Here's the question. At what pressure does the Fermi velocity of Rh (fcc) reach 6.373 ×10⁵ m/s, within 0.020 ×10⁵ m/s? We answer it with WC calculations in Quantum ESPRESSO. We can't pick any setting we like. We can run at 0, 5, 10 and 15 GPa, and only there.

At 0 GPa, the result is 6.111 ×10⁵ m/s. That's our starting point. The first run used the extreme setting. Its value came out too low. That leaves one direction. We try 5 GPa and get 6.249 ×10⁵ m/s. Put a straight line through those two points. The target sits at roughly 9.5 GPa. We run 10 GPa, the nearest setting, and get 6.379 ×10⁵ m/s. This one is within the tolerance. So we are finished. It took three runs.

Here are all the runs, in the order we made them.

| pressure (GPa) | mean Fermi velocity (×10⁵ m/s) |
|---|---|
| 0 | 6.111 |
| 5 | 6.249 |
| 10 | 6.379 |